# NbTl6AsSe8 (P-43m) with the biaxial strain in the (001) plane varied to match a required minimum direct gap

We wanted to find the biaxial strain in the (001) plane at which the minimum direct gap of NbTl6AsSe8 (P-43m) came to 1.46 eV, within 0.02 eV, and answered this with HSE06@PBE calculations in GPAW. Before these calculations, the crystal structures had been relaxed with PBE. Calculations were limited to the settings -3, -2, -1 and 0 %.

At 0 %, the first calculation gave 1.83 eV. With the first run at the end of the available range and its result too high, every remaining candidate lay on one side. We took −1 % next and obtained 1.72 eV. Drawing a straight line through the last two results, we estimated the target at about −3.4 %. We ran at −3 %, the nearest available setting, and obtained 1.47 eV. This was within the tolerance of the target, and the search ended after three runs.